Sought is the biaxial strain in the (0001) plane at which ZnCdSe2 (R3m) has a volume per atom of 26.0 Å³, within 0.1 Å³. Calculations with PBE+D3(BJ) in GPAW are used. Only -1, 0, +1 and +2 % are supported as settings for new runs.

A first run is made at 0 %, giving 25.4 Å³.

It is known that stretching a crystal usually gives it more volume. With the current value too low, +2 % was therefore chosen next, and 26.0 Å³ was obtained. This result lies within the tolerance of the target value, so no further runs were made.